# Screening crystals of three elements for a target formation energy

Target: a formation energy of -1.6093 eV/atom, within 0.1000 eV/atom, among 9 crystals of three elements. Candidates are calculated sequentially with PBE in the unnamed code. The volume per atom of each candidate is known from earlier calculations and is listed below.

```
candidate         volume per atom (Å³)
Lu4Se3S (Pm-3m)                   21.7
SrZrO3 (Imma)                     14.2
SiGe5P8 (Pm)                      23.3
Ti3WC4 (R-3m)                     10.2
ZrSiO4 (P2/c)                     11.5
ReMoO6 (P2/m)                     15.0
Mg6AlSn (P-6m2)                   21.9
Al7Co4Ag3 (P3m1)                  14.5
Ge2CO6 (C222)                     13.4
```

The choice of candidate is guided by earlier results for crystals of three elements: in these, the volume per atom and formation energy mostly rise together, so a larger volume per atom points to a higher formation energy.

1. The search starts with ReMoO6. Its formation energy comes out at -1.7570 eV/atom.
2. The result lies below the target. We therefore move to a larger volume per atom and try Lu4Se3S (21.7 Å³), which gives -1.5786 eV/atom.

That matches the target within the tolerance, and the search stops.